We search 13 crystals that contain tin for a crystal with a mean nearest-neighbour distance of 2.310 Å, accepting deviations up to 0.030 Å. Each candidate is calculated separately with PBEsol in SIESTA. To guide the search, we use the mean atomic mass, which is known for each candidate and is shown below.

```
candidate           mean atomic mass (u)
CoCu5Sn6 (R-3)                      90.7
SnSe2O6 (Pa-3)                      41.4
In2Au2Sn (P-3m1)                   148.5
Ge3Sn4C3 (Imm2)                     72.9
HfSnS4 (P-4m2)                      70.9
Zn2SnO4 (Pbam)                      44.8
Zr2HfNi3Sn3 (Imm2)                  99.2
TaSnPbC (P3m1)                     129.7
CoCu2Ag3Sn2 (R3m)                   93.4
Co3Sn2S2 (R-3m)                     68.3
Si11Sn (P-4m2)                      35.6
Si4Ge3Sn3 (Imm2)                    68.6
Ag2PdSn (Heusler)                  110.2
```

For crystals that contain tin, earlier results indicate that a higher mean atomic mass mostly comes with a larger mean nearest-neighbour distance, so the next candidate is picked accordingly. The search starts with CoCu2Ag3Sn2, whose mean nearest-neighbour distance is calculated to be 2.708 Å. Since the result lies above the target, we turn to a crystal with a lower mean atomic mass, namely Zn2SnO4 at 44.8 u. It gives 1.960 Å. The straight line through the last two results hits the target near 67.5 u in mean atomic mass. Of the crystals left, Co3Sn2S2 is nearest, with 68.3 u. It comes out at 2.297 Å. This crystal thus meets the target within the tolerance, which concludes the search after three runs.